We sought the biaxial strain in the (11-20) plane at which the volume per atom of TaCo6W (P-6m2) reaches 11.76 Å³, within 0.02 Å³, using MACE-MPA-0 calculations in MACE. The calculations are limited to -3.6, -2.4, -1.2 and 0 %.

At 0 %, the first calculation gave 11.92 Å³. So far the result is too high. It is known that stretching a crystal usually gives it more volume. The search therefore moves to -2.4 %. There the value is 11.61 Å³.

Drawing a straight line through the last two results gives about -1.2 % for the target. The closest setting available, -1.2 %, gave 11.75 Å³. This lies within the tolerance of the target value. No further runs are needed.